## Screening films that contain titanium for a given density of states near the Fermi level

Candidates: 12 films that contain titanium. Wanted: a density of states near the Fermi level of 0.692 states/eV per atom, allowing 0.010 states/eV per atom. Each is calculated in turn with PBEsol in the unnamed code.

Mean nearest-neighbour distance for each candidate, from earlier calculations:

```
candidate,crystal structure,film,mean nearest-neighbour distance (Å)
HfTi4N4(001),I4/m,8.4 Å,2.038
TiCrCN(11-20),R3m,8.9 Å,1.914
Ti2Ni2GeSn(110),–,"8 Å, Sn at the surface",2.401
LaTiO3(100),Pnma,5.6 Å,2.001
TiW2CN2(11-20),P-6m2,8.6 Å,2.082
TiReSi(10-10),–,"8 Å, Re at the surface",2.477
HfTiN(010),Cmmm,11.2 Å,2.114
Ti3Al2Mo(10-10),P-3m1,15.4 Å,2.658
Ti20Al9In6(0001),–,"11 Å, In at the surface",2.721
ZrTiVN3(11-20),P3m1,6.1 Å,1.987
TiTaAl4(010),Amm2,5.8 Å,2.737
Ti2Co3Pt3(111),–,"8 Å, Pt at the surface",2.463
```

Guide for the search: among films that contain titanium, the mean nearest-neighbour distance and the density of states near the Fermi level have mostly risen together in earlier results, a larger mean nearest-neighbour distance going with a higher density of states near the Fermi level.

For Ti20Al9In6(0001), taken first, the calculated density of states near the Fermi level is 1.057 states/eV per atom. Result above target. Next candidate TiW2CN2(11-20), whose mean nearest-neighbour distance of 2.082 Å is smaller. It gives 0.522 states/eV per atom. Too low, so next a crystal with a larger mean nearest-neighbour distance: Ti2Ni2GeSn(110) (mean nearest-neighbour distance 2.401 Å), which gives 0.687 states/eV per atom. This crystal meets the target of 0.692 states/eV per atom. Search ended after three runs.